Among 11 crystals of space group R3 that contain fluorine, we look for one with a maximum atomic spin moment within 0.10 μB of 3.81 μB. Calculations with PBE+U in VASP are run for one candidate at a time.

We begin from earlier calculations, which give the following volume per atom for the candidates.

| candidate | volume per atom (Å³) |
|---|---|
| Mn3PO4F3 | 18.29 |
| Mn3SbO4F3 | 22.47 |
| Fe3NO4F3 | 16.46 |
| VMn3O4F3 | 21.08 |
| Ni3AsO4F3 | 14.96 |
| Mn3AsO4F3 | 19.39 |
| Fe3PO4F3 | 17.49 |
| VPb3O4F3 | 20.90 |
| Co3PO4F3 | 15.27 |
| Ni3PO4F3 | 14.84 |
| Co3AsO4F3 | 16.48 |

For crystals of space group R3 that contain fluorine, earlier results show that volume per atom and maximum atomic spin moment mostly rise together: a larger volume per atom usually means a larger maximum atomic spin moment. The choice follows from this.

1. We begin with Ni3AsO4F3. Its maximum atomic spin moment comes out as 1.82 μB.
2. This is too low, so the next candidate should have a larger volume per atom: Mn3PO4F3, with 18.29 Å³. It gives 4.64 μB.
3. From a straight line through the two latest results, we expect the target near a volume per atom of 17.31 Å³. The nearest remaining candidate is Fe3PO4F3, with 17.49 Å³, which gives 3.75 μB.

No further crystals need to be checked, since this one is within the tolerance of the target.